Finding the pressure that gives K2GaBO4 (F-43m) a chosen mean nearest-neighbour distance

My aim was to find the pressure for which the mean nearest-neighbour distance of K2GaBO4 (F-43m) comes to 1.9394 Å with an accuracy of 0.0020 Å. I did this with PBEsol in CP2K 2026.2. Runs were possible only at 0, 2.5, 5 and 7.5 GPa, so I had to choose from these values.

For a starting point I chose 7.5 GPa. This gave 1.9037 Å. Because pressure usually brings the atoms closer together, and my value was too low, I tried 2.5 GPa next and obtained 1.9270 Å.

From a linear estimate based on the last two runs, the target should be at about -0.2 GPa. I ran the closest available setting, 0 GPa, and got 1.9403 Å. Because this result is within the tolerance of the target, I did not need any further runs.